**Screening crystals of three elements for a target minimum direct gap**

Goal: find one of 11 crystals of three elements with a minimum direct gap of 1.3 eV, within 0.1 eV. Candidates are calculated one by one with PBE+rVV10L in VASP 6.6.1. Structure relaxation was done with PBEsol prior to the calculations listed here. The table lists the mean atomic mass of each candidate. These values are already known.

```
candidate,mean atomic mass (u)
HfTi3O8 (P-4m2),37.51
ScNbO4 (Pmn2_1),33.64
CsCu2F3 (Cmcm),52.83
Pb2SeS (R-3m),131.36
CsCu2I3 (Cmcm),106.78
Zr3HfSe8 (C2/c),90.33
Ag2CO3 (P2_1/m),45.96
AlGa2As3 (Imm2),65.20
Mg3ZnO4 (R-3m),25.29
Y3Si6N11 (P4bm),29.47
KLaF4 (P-6m2),42.33
```

Among crystals of three elements, a higher mean atomic mass mostly goes with a smaller minimum direct gap. Earlier results show this, and the search uses it. The first candidate is CsCu2F3. Its minimum direct gap comes out as 1.0 eV. This is too low. So a crystal with a lower mean atomic mass is next: Ag2CO3, with 45.96 u. It gives 1.2 eV. This crystal meets the target of 1.3 eV. The search ends here.